This search looks for a crystal among 9 crystals with the zinc-blende structure whose band gap comes to 0.56 eV, to within 0.10 eV. Each is calculated in turn with TPSS in VASP.

For each candidate, mean nearest-neighbour distance is already known from earlier calculations:

```
candidate  mean nearest-neighbour distance (Å)
TaGe                                     2.525
SiGe                                     2.421
BN                                       1.570
AlN                                      1.900
GaP                                      2.374
NiSb                                     2.451
BP                                       1.968
HgS                                      2.603
VN                                       1.928
```

Earlier results for crystals with the zinc-blende structure show that a larger mean nearest-neighbour distance mostly comes with a smaller band gap. This guides the choice of candidate. AlN is run first and gives 3.29 eV. The result is above target, so NiSb, with a larger mean nearest-neighbour distance of 2.451 Å, is next. It gives 0.00 eV. Straight-line estimate for mean nearest-neighbour distance: 2.357 Å. Of the remaining crystals, GaP (2.374 Å) comes closest. Result 1.67 eV. From a linear estimate, the target lies at a mean nearest-neighbour distance of about 2.425 Å. SiGe has 2.421 Å and yields 0.62 eV. That matches the target of 0.56 eV, so this crystal is the answer. Search closed after four runs.